For 12 crystals of four elements, the aim is to find one with an effective electron mass of 0.11 mₑ (tolerance 0.02 mₑ). The effective electron mass was obtained one candidate at a time, using PBEsol in the unnamed plane-wave code.

Earlier calculations provide band gap for all candidates, as summarised below.

| candidate | band gap (eV) |
|---|---|
| LuYTa2O8 (C2) | 4.0 |
| NaGa2AgTe4 (I-4) | 0.7 |
| BaSr2Zr3O9 (P-3m1) | 3.2 |
| Mg3ZrHf2O9 (P4/mmm) | 0.7 |
| YInAsN (P3m1) | 0.8 |
| LaZrNO2 (Pmma) | 1.3 |
| LaAl2GaO6 (R3) | 3.9 |
| Al2GaIn3N6 (P31m) | 0.8 |
| Li2GaBO4 (C2/m) | 3.5 |
| TiSnPb2O6 (Amm2) | 2.2 |
| ZrHf2Si3O12 (P1) | 4.7 |
| Ba3In2S3O3 (Imm2) | 0.7 |

Previous results on crystals of four elements were used as a guide. For these, a larger band gap has mostly been accompanied by a larger effective electron mass.

The search begins with LaAl2GaO6. Its effective electron mass comes out as 0.37 mₑ. The value is too high. A candidate with a smaller band gap, TiSnPb2O6 at 2.2 eV, was calculated next and yields 0.36 mₑ. This is too high, so a crystal with a smaller band gap is taken next: YInAsN, with a band gap of 0.8 eV. It gives 0.14 mₑ. To bring the result down, NaGa2AgTe4 was tried, having a smaller band gap of 0.7 eV. It gives 0.10 mₑ. This crystal is thus the one that was sought, found after four runs.